For BeSe (zinc blende), the pressure is sought at which the heat capacity at 300 K equals 18.8 J/(K·mol of atoms) to within 0.1 J/(K·mol of atoms). The runs are done with PBEsol in Quantum ESPRESSO. The available settings are limited to 0, 4, 8 and 12 GPa.

Starting at 0 GPa gives a value of 19.7 J/(K·mol of atoms). With the extreme setting, the first result was too high. The search therefore continued on the one remaining side with 4 GPa, which gave 19.2 J/(K·mol of atoms). A straight line through the last two runs reaches the target at about 7.2 GPa. The nearest available setting, 8 GPa, gives 18.8 J/(K·mol of atoms). This meets the target of 18.8 J/(K·mol of atoms) within the tolerance, and the search stops after three runs.